### Finding the share of Al replaced by In at which YAl3 (Cu3Au type) attains a chosen volume per atom

This section concerns the share of Al replaced by In needed for the volume per atom of YAl3 (Cu3Au type) to reach 22.50 Å³, within a tolerance of 0.30 Å³. I ran PET-MAD-S 1.6 calculations in UPET 0.3.1 at successive settings. Calculations can be carried out only at the following settings: 0, 16.7, 66.7, 83.3 and 100 %.

I began at 83.3 % and obtained 23.57 Å³.

With the result above the target and no direction yet known, I tried 66.7 % next, which gave 22.63 Å³.

This lies within the tolerance around the target of 22.50 Å³, so I ended the search after two runs.